# Adjusting the thickness of a film with (100) faces to reach a target work function in NbAsP (C2/m)

At which thickness of a film with (100) faces does the work function of NbAsP (C2/m) reach 4.73 eV, within 0.01 eV? To answer this I ran calculations with PBEsol in VASP 6.6.1. The calculations used crystal structures that had previously been relaxed with PBE. The calculations can only be carried out at 4, 8, 12.1 and 16.1 Å, so the answer is limited to these settings.

At 4 Å, the first calculation gave 4.45 eV.
12.1 Å was tried next, because the first run, made at the end of the range of settings, gave a value that was too low and left candidates on one side only. It gave 4.65 eV.
The last step went the right way but not far enough, so I went further, to 16.1 Å. It gave 4.73 eV.
As this is within the tolerance, no further runs were needed. The search took three runs in total.